# Which of the crystals of four elements has the wanted minimum direct gap

So here's the problem: of 8 crystals of four elements, which one has a minimum direct gap of 0.436 eV, to within 0.100 eV? We'll compute the minimum direct gap one candidate at a time, with LDA in Quantum ESPRESSO 7.5.

From earlier calculations, we already know the formation energy of each candidate:

```
candidate,structure,formation energy (eV/atom)
Al3In3As5P,P3m1,-0.3199
ScNbPb2O6,Pmm2,-2.6171
BaZr2PbO6,Cmmm,-3.2239
K2WSnF12,Cmmm,-2.9103
Y2ScAlN4,Cmmm,-1.7536
Al2InSb2As,P3m1,-0.1847
Hf2SiSnO8,I-4m2,-3.1334
KCu2BN2,I4/mmm,-0.1128
```

Earlier results for crystals of four elements show that those with a higher formation energy mostly have a smaller minimum direct gap. That gives us a way to choose the next candidate.

For the first run we take BaZr2PbO6 and get 3.340 eV.

The value is above the target, so we move to Al3In3As5P, with its higher formation energy of -0.3199 eV/atom. It gives 0.468 eV.

So this crystal is the match, and the search ends after two runs.